## Solving for the pressure at which InBN2 (P-4m2) reaches a target volume per atom

The target is a volume per atom of 9.910 Å³ for InBN2 (P-4m2), within 0.010 Å³. The setting to vary is the pressure. Each run uses r2SCAN in GPAW. We can run the calculation at 0, 1.5, 3 and 4.5 GPa, and at no other setting.

A run at 0 GPa comes first. It returns 9.971 Å³.

The value so far is too high. We know that pressure lowers the volume per atom. The next setting is therefore 3 GPa. It gives 9.839 Å³.

Draw a straight line through the last two points. It meets the target near 1.4 GPa. At 1.5 GPa, the closest setting, we get 9.904 Å³.

The result is close enough to 9.910 Å³. No further run is needed.